For SrCaZrHfO6 (F-43m), the pressure yielding a mean nearest-neighbour distance of 2.174 Å to within 0.002 Å is sought. r2SCAN calculations with VASP 6.6.1 are used for this purpose. The search was confined to the discrete settings 0, 3, 6 and 12 GPa.

At 0 GPa, a value of 2.219 Å is obtained.

3 GPa was tried next, because the value so far was too high and pressure usually brings the atoms closer together. It gave 2.207 Å.

A linear estimate from the last two runs places the target near 11.2 GPa, so the closest available setting, 12 GPa, is used next and yields 2.175 Å.

This result is within the tolerance, so the search was concluded.